I want the share of Si replaced by Ge that brings the formation energy of VW2Si6 (C2/m) to -0.2665 eV/atom, within 0.0200 eV/atom, and I find it through MACE-MPA-0 calculations in MACE 0.3.16. Calculations can be run at 0, 33.3, 50, 83.3 and 100 %, but not at values in between or beyond these.

My first run is at 83.3 % and gives -0.0965 eV/atom. Too high so far. I need a second point to see the direction, and the run at 50 % gives -0.2020 eV/atom. The straight line through the last two results crosses the target at about 30 %. At the nearest setting, 33.3 %, I get -0.2682 eV/atom. The search is complete after three runs, as the result falls within the tolerance.

The table below lists every run described above, in the order I made them.

| share replaced (%) | formation energy (eV/atom) |
|---|---|
| 83.3 | -0.0965 |
| 50 | -0.2020 |
| 33.3 | -0.2682 |